For TiNbN2 (P4/mmm), I look for the biaxial strain in the (100) plane at which the volume per atom comes to 10.50 Å³, within 0.02 Å³, using MACE-MPA-0 in MACE. Keep in mind that the setup allows -2, -1, 0, +1 and +2 % and nothing else.

I start at 0 % and get 10.28 Å³.

So far the value comes out too low. I choose +2 % next because stretching a crystal usually gives it more volume, and it gives 10.50 Å³. This meets the target 10.50 Å³ within the tolerance, so no further runs are needed.